## Screening crystals with the Heusler structure for a chosen value of maximum zone-centre phonon frequency without LO shift

I looked for a crystal among 14 crystals with the Heusler structure whose maximum zone-centre phonon frequency without LO shift is 246 cm⁻¹, allowing 9 cm⁻¹ either way, using PET-OMat-S in UPET on one candidate at a time. Each candidate is listed with its mean atomic mass, known beforehand.

| candidate | mean atomic mass (u) |
|---|---|
| LiGa2Sn | 66.3 |
| Ga2CoCu | 65.5 |
| Ni2RuPb | 106.4 |
| AlGaRu2 | 74.7 |
| NiAg2Sn | 98.3 |
| Li2InCu | 48.1 |
| Cu2AuSn | 110.7 |
| TaNbAl2 | 82.0 |
| In2CoCu | 88.0 |
| Ti2AlRu | 55.9 |
| Li2AlAg | 37.2 |
| InCo2Ge | 76.3 |
| Al2CoCu | 44.1 |
| Cu2AgGe | 76.9 |

Earlier results for crystals with the Heusler structure show that those with a higher mean atomic mass mostly have a lower maximum zone-centre phonon frequency without LO shift. I use this to guide the choice. The first run, on Li2InCu, gives 375 cm⁻¹. The result is too high. Next is TaNbAl2, whose mean atomic mass is higher at 82.0 u, and it gives 291 cm⁻¹. The last two results define a straight line that reaches the target at a mean atomic mass of about 100.2 u. Of the candidates not yet calculated, NiAg2Sn (98.3 u) is closest, and its result is 151 cm⁻¹. Going by a straight line through the last two results, the target lies near a mean atomic mass of 87.2 u. The closest remaining candidate is In2CoCu, at 88.0 u, which gives 160 cm⁻¹. After four runs, I have not found a suitable crystal. The results and the search rule place the wanted mean atomic mass between 82.0 u and 88.0 u, and no remaining candidate lies there. TaNbAl2 came closest, with 291 cm⁻¹.